**Determination of the biaxial strain in its plane required for a target mean nearest-neighbour distance in SnSe (single layer)**

The mean nearest-neighbour distance of SnSe (single layer) was calculated with VASP at the PBEsol level for several values of the biaxial strain in its plane, until a value of 2.6819 Å was reached within 0.0008 Å. Only the settings 0, +1.5, +3 and +6 % could be sampled in the calculations.

The search was started at +3 %, where 2.6795 Å was found.

The first result is below the target, so a second point at 0 % was calculated to find the direction of change. A value of 2.6862 Å was obtained.

Linear estimation from the last two runs gives approximately +1.9 %. The calculation was therefore performed at +1.5 %, the nearest setting available, and gave 2.6835 Å.

The search ends without a suitable setting. The target of 2.6819 Å lies between the results for the neighbouring settings +1.5 % and +3 %, but neither of them is within the tolerance. The closest result, 2.6835 Å, is obtained with +1.5 %. Linear interpolation between the two results places the target at approximately +2.1 %.